# Search over pressure for a target volume per atom of NaTaO3 (cubic perovskite)

Using the unnamed code with r2SCAN+D3(BJ)-ATM+SOC, I looked for the pressure at which the volume per atom of NaTaO3 (cubic perovskite) came to 11.991 Å³, allowing a deviation of 0.040 Å³. Runs were possible at 0, 4, 8 and 16 GPa and at no other settings.

The first run, at 0 GPa, gave 12.205 Å³. Since pressure lowers the volume per atom and the current value was too high, the next run went to 8 GPa. That run gave 11.792 Å³.

From a linear estimate based on the last two runs, the target lay at about 4.1 GPa. I used 4 GPa, the nearest setting available, and got 11.989 Å³. That matched the target of 11.991 Å³ within the tolerance, so I stopped.